## Pressure and the volume per atom of Hf2CoNi2Si4 (Imm2)

Target: a volume per atom of 13.65 Å³ ± 0.09 Å³ for Hf2CoNi2Si4 (Imm2), by adjusting the pressure. Calculations: PBE, CP2K 2026.2. Settings available for runs: 0, 3, 6 and 12 GPa. Intermediate values are not covered.

We start at 0 GPa and obtain 15.56 Å³. The current result is too high, and pressure lowers the volume per atom. The search therefore moves to 6 GPa and obtains 14.18 Å³. Still short of the target, so we continue in the same direction to 12 GPa and get 13.70 Å³. The result lies within the tolerance, and the search ends after three runs.

The following table gives every run from this page in the order it was made.

```
pressure (GPa)	volume per atom (Å³)
0	15.56
6	14.18
12	13.70
```